## Which strain along [0001] under uniaxial stress gives MnS (R-3m) the wanted volume per atom

MACE-MPA-0 calculations in MACE are used to find the strain along [0001] under uniaxial stress that gives MnS (R-3m) a volume per atom of 16.70 Å³. A result within 0.01 Å³ counts as a match. Runs are available only at -0.8, 0, +0.8 and +1.6 %.

The first calculation is done at 0 %. It gives 16.75 Å³. The last result was too high. The choice of the next setting follows from the fact that stretching a crystal usually gives it more volume. That setting is -0.8 %. It yields 16.69 Å³. The result meets the target within the tolerance. No further runs are needed.